From a set of 13 crystals of space group Pm, a crystal with a maximum zone-centre phonon frequency without LO shift of 785 cm⁻¹, within 20 cm⁻¹, is to be found. For this, r2SCAN calculations in the unnamed plane-wave code are carried out on one candidate after another. The following table gives, for each candidate, the volume per atom taken from earlier calculations.

```
candidate	volume per atom (Å³)
Zn3CdSO3	14.87
Ga4SeS3	23.71
Zn4SeS3	20.34
Si7PbC8	11.18
Ba4ClF7	20.60
Al5In3N8	12.21
Si2GeSn	24.18
AlInBiAs	30.06
Al3Ga2InP6	21.25
AlInSbAs	28.71
Ba2SrTi3O9	12.65
Si7SnC8	10.98
In4SbAsP2	28.73
```

The choice of the next candidate is guided by earlier results for crystals of space group Pm, in which a larger volume per atom is mostly accompanied by a lower maximum zone-centre phonon frequency without LO shift.

The search starts with Si7PbC8, for which the calculation gives 945 cm⁻¹. Since the value exceeds the target, the next candidate should have a larger volume per atom. The calculation for Zn3CdSO3, whose volume per atom is 14.87 Å³, gives 546 cm⁻¹. On a linear estimate from the last two results, the target corresponds to a volume per atom of about 12.66 Å³. The nearest remaining candidate is Ba2SrTi3O9, with 12.65 Å³. It gives 789 cm⁻¹. This crystal is therefore the one sought, and the search ends here.